The biaxial strain in the (001) plane at which NbMoO5 (Amm2) has a strain normal to the plane of 1.89 % (tolerance 0.20 %) is determined from a series of PET-OMat-S calculations with UPET. Calculations are available only at -2.4, -1.2, +1.2 and +2.4 %.

An initial calculation at -1.2 % gives 0.88 %. The result is too low. The next setting, -2.4 %, was taken on the side indicated by the fact that a crystal that is stretched in a plane usually gets thinner across it. It gave 1.84 %. The deviation from the target 1.89 % is within the tolerance, so the search stops here.